The aim here is a mean nearest-neighbour distance of 2.0814 Å for ZrHf3O8 (P1), accurate to 0.0010 Å, and the setting to vary is the biaxial strain in the (001) plane. All runs use MACE-MPA-0 in MACE. We should keep in mind that runs can only be made at the following settings: 0, +0.5, +1 and +1.5 %.

A first run at +1.5 % yields 2.1008 Å. The value so far is too high. Since stretching a crystal usually moves its atoms apart, the next setting should lie on the side this indicates, and so we take +1 %, which gives 2.0940 Å. The straight line through the two most recent results crosses the target close to +0.07 %. So we run at 0 %, the nearest setting, and get 2.0817 Å. That lies within the tolerance of the target, so the search ends here.